Which of 14 crystals that contain silicon has a band gap of 1.940 eV, to within 0.200 eV? The band gap is obtained candidate by candidate from WC calculations in Quantum ESPRESSO. Before these calculations, the structures had been relaxed using PBEsol. The mean atomic mass of each candidate is already known and is listed below.

```
candidate    structure  mean atomic mass (u)
W3MoSi8           C2/m                 72.68
Si2SnPbC2         P3m1                 67.68
SiO2            C222_1                 20.03
Si3Ge3N8           P-6                 29.59
HfSiO4           P-6m2                 45.10
SiSn                Cm                 73.40
CoNi3SiGe3          Pm                 60.12
ScGaSi2O7           C2                 25.71
Pd3Si2           P-6m2                 75.09
Si5Ge            I-4m2                 35.51
SiO2            rutile                 20.03
SiGe                Pm                 50.36
PtIr3Si2Ge2         Pm                121.65
CoNi3Si2Ge2         Pm                 54.56
```

The choice of candidates rests on a trend seen in earlier results for crystals that contain silicon, where a higher mean atomic mass mostly comes with a smaller band gap.

1. The initial calculation, for SiO2 (C222_1), yields 5.679 eV.
2. This is too high, so a crystal with a higher mean atomic mass is taken next: CoNi3SiGe3, whose mean atomic mass is 60.12 u. It gives 0.000 eV.
3. By a linear estimate, the target corresponds to a mean atomic mass of about 46.42 u. HfSiO4, whose mean atomic mass of 45.10 u is nearest among the remaining candidates, yields 4.929 eV.
4. Joining the two latest results by a straight line gives a mean atomic mass of roughly 54.21 u for the target. Among those left, CoNi3Si2Ge2 (54.56 u) is nearest, and its result is 0.000 eV.
5. A linear estimate from the last two results puts the target near a mean atomic mass of 50.84 u. The nearest remaining candidate is SiGe, at 50.36 u, which yields 0.217 eV.

The search ended without a match. The results so far and the rule that guided the search place the wanted crystal at a mean atomic mass between 45.10 u and 50.36 u, but none of the untried candidates lies in that range. The closest result was that of SiGe, at 0.217 eV.